## Screening crystals of three elements for a chosen transverse speed of sound

This section records a search among 10 crystals of three elements for one with a transverse speed of sound of 4.21 km/s, within 0.07 km/s. Each candidate was calculated in turn with PET-MAD-S 1.6 in UPET.

Earlier calculations give the volume per atom of all candidates, as listed below.

\begin{tabular}{lrr}
\hline
candidate & structure & volume per atom (Å³) \\
\hline
SrHfO3 & cubic perovskite & 13.9 \\
CaLa2Se4 & I-42d & 26.6 \\
Na6BiAs & P-6m2 & 27.7 \\
VMoSi2 & Pmmm & 13.4 \\
Sn3PbSe4 & Pm-3m & 28.0 \\
Ga3P2N & P3m1 & 17.2 \\
InSiP & R3m & 23.7 \\
NaMgSb & P4/nmm & 27.2 \\
HfTi2N3 & P-3m1 & 10.3 \\
Al2PtRu & P4/mmm & 13.7 \\
\hline
\end{tabular}

I relied on a trend seen in earlier results for crystals of three elements: where the volume per atom is larger, the transverse speed of sound mostly falls.

A first run for SrHfO3 gives 3.77 km/s. The result lies below the target, so the next candidate was HfTi2N3, with a smaller volume per atom of 10.3 Å³. Its result is 4.18 km/s. So this is the crystal that the search was meant to find, reached after two runs.